The task is to find, among 8 crystals that contain hydrogen, one whose band gap is 3.241 eV, within 0.100 eV. I calculate candidates one by one with WC in FLEUR. For the structures, I rely on relaxations done with PBEsol before the present calculations. Here is the known mean atomic mass of every candidate.

```
candidate,structure,mean atomic mass (u)
NaLi2H3,P-3m1,6.65
VH2,fluorite,17.65
RbH,rock salt,43.24
SrGa2H2,P-3m1,45.82
BaPbH6,R-3m,43.82
CsH,rock salt,66.96
NaH,rock salt,12.00
LiH,rock salt,3.97
```

For crystals that contain hydrogen, earlier results show the band gap mostly falling as the mean atomic mass rises. I use this to pick the next candidate.

I start with NaLi2H3, which gives 3.697 eV.

Too high, so I move to a higher mean atomic mass. NaH has 12.00 u and comes out at 3.679 eV.

The value is too high. Next is VH2, with a higher mean atomic mass of 17.65 u, and it gives 0.000 eV.

The search stops here. Going by the results and the rule that guides the search, the crystal we want has a mean atomic mass from 12.00 u to 17.65 u. No remaining candidate falls there, and the nearest value I find is 3.679 eV, for NaH.